Which of 12 crystals that contain ruthenium has a net spin moment per atom of 0.39 μB within 0.05 μB? The net spin moment per atom is calculated with PBE in VASP, one candidate at a time. From earlier calculations, the candidates have the following densities of states near the Fermi level.

| candidate | DOS within 0.2 eV of the Fermi level (states/eV per atom) |
|---|---|
| MnGaPtRu (F-43m) | 0.612 |
| KHf2RuO6 (C2/m) | 0.401 |
| CoNi2Ru (F-43m) | 1.442 |
| BaZrRuPbO6 (P4mm) | 0.317 |
| YRu3SiSn (P-6m2) | 0.925 |
| Co5Ru (P2/m) | 1.401 |
| MnNi4Pt2Ru (Pmm2) | 1.231 |
| NiPt2RuSi4 (Pm) | 0.347 |
| Co8RhRu (P3m1) | 1.032 |
| ZrRuPb2O6 (I4/m) | 0.294 |
| CaLaRu2O6 (Fm-3m) | 0.553 |
| TiAlRu (I4mm) | 0.856 |

Among crystals that contain ruthenium, a higher density of states near the Fermi level has mostly gone with a larger net spin moment per atom in earlier results. The choice is guided by this.

KHf2RuO6 comes first and gives 0.10 μB. Too low. The next candidate has a higher density of states near the Fermi level: MnGaPtRu, at 0.612 states/eV per atom, gives 1.01 μB. A linear estimate from the last two results places the target at a density of states near the Fermi level of about 0.468 states/eV per atom. The closest remaining candidate is CaLaRu2O6, at 0.553 states/eV per atom, which gives 0.28 μB. The search stopped without a match. A density of states near the Fermi level between 0.553 states/eV per atom and 0.612 states/eV per atom would be expected from the results and the guiding rule, but no candidate left to try falls in that range. The value closest to it was 0.28 μB, obtained for CaLaRu2O6.